## How the biaxial strain in the (0001) plane was adjusted to set the maximum zone-centre phonon frequency without LO shift of GaN (wurtzite)

We searched for the biaxial strain in the (0001) plane at which GaN (wurtzite) had a maximum zone-centre phonon frequency without LO shift of 857.86 cm⁻¹, allowing a deviation of 2.00 cm⁻¹. All runs used Stillinger-Weber in LAMMPS. We could only run calculations at -2, -1, 0, +1 and +2 %, so we limited the search to these settings.

As a starting point we chose 0 %. The result was 866.55 cm⁻¹.

Too high. One run did not tell us the direction, so we made a second one at +1 % and got 856.91 cm⁻¹.

That result fell within the tolerance of the target, and we ended the search after two runs.